We are looking among 11 crystals that contain hafnium for one with a maximum zone-centre phonon frequency without LO shift of 421 cm⁻¹, give or take 20 cm⁻¹. Each candidate is calculated separately with PBEsol in VASP. Earlier calculations provide the mean nearest-neighbour distance for every candidate, listed in the following table.

| candidate | mean nearest-neighbour distance (Å) |
|---|---|
| RbHf2InO6 (P4/mmm) | 2.148 |
| HfPd2Si2 (I4/mmm) | 2.456 |
| Hf2TiC2N (P3m1) | 2.218 |
| HfVCN (P4/mmm) | 2.140 |
| Hf3Sn (Fm-3m) | 2.997 |
| Mg2HfTiO6 (I4mm) | 1.919 |
| HfSn3O8 (I-42m) | 2.024 |
| HfAlW (P-6m2) | 2.713 |
| HfHgCO (P3m1) | 2.026 |
| HfVCN (R3m) | 2.136 |
| HfMoSi (Ima2) | 2.595 |

The choice follows a trend seen for crystals that contain hafnium. Earlier results show that a larger mean nearest-neighbour distance mostly comes with a lower maximum zone-centre phonon frequency without LO shift.

For HfHgCO, the first candidate, the maximum zone-centre phonon frequency without LO shift is 637 cm⁻¹. That is too high, so the next pick has a larger mean nearest-neighbour distance: HfPd2Si2, at 2.456 Å. It gives 552 cm⁻¹. Since that is too high, we choose HfAlW, with a larger mean nearest-neighbour distance of 2.713 Å, and obtain 237 cm⁻¹. Drawing a line through the last two points, the target sits near a mean nearest-neighbour distance of 2.563 Å. HfMoSi comes closest with 2.595 Å and gives 413 cm⁻¹. So this crystal is the one we were looking for.